For HfRu (CsCl type), we look for the thickness of a film with (110) faces that brings the mean nearest-neighbour distance to 2.70 Å, to within 0.01 Å, using PBEsol calculations in VASP 6.6.1. For this, the options are 4.5, 9.1, 13.6 and 18.1 Å, with nothing outside that list.

The search opens with a run at 18.1 Å. The result is 2.73 Å.

Run one used an extreme setting, and its value was too high. That leaves settings on one side only, and 9.1 Å comes next, giving 2.70 Å.

This is close enough to 2.70 Å, and the search ends.